### Matching a required formation energy within crystals that contain arsenic

Goal: among 12 crystals that contain arsenic, find one with a formation energy of -0.498 eV/atom within 0.030 eV/atom. The formation energy is computed with SevenNet-l3i5 in SevenNet 0.13.0 for one candidate after another.

The mean atomic mass is already known for every candidate and is listed below.

```
candidate       structure  mean atomic mass (u)
B3AsP2             Cmc2_1                  28.2
AlGa3In2Sb3As3         P1                  88.0
FeAsSe             P2_1/c                  69.9
Al5InAs4P2           Pmm2                  50.9
AlGa4Sb2As3            Cm                  77.4
Ba2As2O5           P2_1/c                  56.1
AlGa4SbAsP3            Cm                  59.5
In3SbAsP             Pmm2                  95.4
Ga4Sb3As             Amm2                  89.9
Co2AsP             Pmn2_1                  55.9
AlGa2In2As3P2          Cm                  68.3
TaNb5As2P4           Imm2                  76.6
```

I picked the candidate using earlier results for crystals that contain arsenic, where the formation energy is mostly higher when the mean atomic mass is higher.

First run: AlGa4SbAsP3, giving -0.364 eV/atom.

That is too high, so the next candidate should have a lower mean atomic mass. I chose Co2AsP, whose mean atomic mass is 55.9 u. It gives -0.474 eV/atom.

This crystal meets the criterion, so I stopped after two runs.